### A target maximum zone-centre phonon frequency without LO shift among crystals of space group Pmma

Among 10 crystals of space group Pmma, we look for a maximum zone-centre phonon frequency without LO shift of 856 cm⁻¹ with a tolerance of 30 cm⁻¹. The maximum zone-centre phonon frequency without LO shift of each candidate is calculated with SevenNet-l3i5 in SevenNet 0.13.0, one at a time. Each candidate's mean nearest-neighbour distance is known from earlier calculations. The values are:

| candidate | mean nearest-neighbour distance (Å) |
|---|---|
| LaHfNO2 | 2.166 |
| PtW | 2.754 |
| YScAl4 | 2.866 |
| LaZrNO2 | 2.174 |
| CaScAl4 | 2.880 |
| Pt2SiGe | 2.536 |
| WMoN2 | 2.188 |
| Li2BiSbTe4 | 2.969 |
| TiPd | 2.745 |
| HfCoSi2 | 2.435 |

Earlier results for crystals of space group Pmma show that those with a larger mean nearest-neighbour distance mostly have a lower maximum zone-centre phonon frequency without LO shift. This rule guides the choice of the next candidate. First, TiPd is calculated. The result is a maximum zone-centre phonon frequency without LO shift of 197 cm⁻¹. The result is below the target. The next choice is a crystal with a smaller mean nearest-neighbour distance: LaHfNO2, at 2.166 Å. It gives 837 cm⁻¹. This matches the target of 856 cm⁻¹ within the tolerance, so this crystal is the one we are looking for.